Calculations with PBE in CP2K, done for one candidate at a time, are used to find which of 16 films with (010) faces has an electron affinity of 4.10 eV, within 0.10 eV. Structural relaxation preceded the calculations and was done with PBEsol.

Earlier calculations give the following values of band gap for the candidates.

| candidate | crystal structure | film | band gap (eV) |
|---|---|---|---|
| Sc2Sb2Te5Se(010) | Cm | 4.0 Å | 0.95 |
| V2CdO6(010) | C2/m | 7.1 Å | 2.28 |
| AlHO2(010) | Pnma | 7.1 Å | 3.94 |
| Al2GaSb3(010) | Cm | 13.0 Å | 0.58 |
| GaIn4As4P(010) | Imm2 | 6.3 Å | 0.18 |
| Ge3Te2S(010) | Cm | 8.1 Å | 0.81 |
| Sc5Al5In10As4N16(010) | – | 8 Å, As at the surface | 1.08 |
| HfSnO4(010) | Cmmm | 13.6 Å | 1.66 |
| In6AsP5(010) | Cm | 6.3 Å | 0.51 |
| SiGe4Sn(010) | Imm2 | 8.2 Å, H-capped | 0.81 |
| CaH2(010) | Pnma | 5.3 Å | 3.32 |
| Sn2Sb2Te4Se(010) | Cm | 6.1 Å | 0.51 |
| Si2Ge3Sn(010) | Cm | 8.1 Å, H-capped | 1.17 |
| La2MgTiO6(010) | P2_1/c | 8.4 Å | 3.07 |
| Li4BrCl3(010) | C2/m | 3.6 Å | 5.06 |
| Ge5Te3S2(010) | Cm | 8.0 Å | 0.78 |

Earlier results for films with (010) faces show that those with a larger band gap mostly have a smaller electron affinity. This guides the choice of candidates.

Starting with Si2Ge3Sn(010), the calculation gives 3.11 eV.

This is too low, so a crystal with a smaller band gap comes next: GaIn4As4P(010), whose band gap is 0.18 eV. It gives 4.55 eV.

For Ge5Te3S2(010), chosen for its larger band gap of 0.78 eV after a result that was too high, the calculation gives 3.94 eV.

The last two results, joined by a straight line, point to a band gap of about 0.62 eV. Taking Al2GaSb3(010) (0.58 eV), the closest remaining, gives 4.08 eV.

With this crystal found, the search is complete after four runs.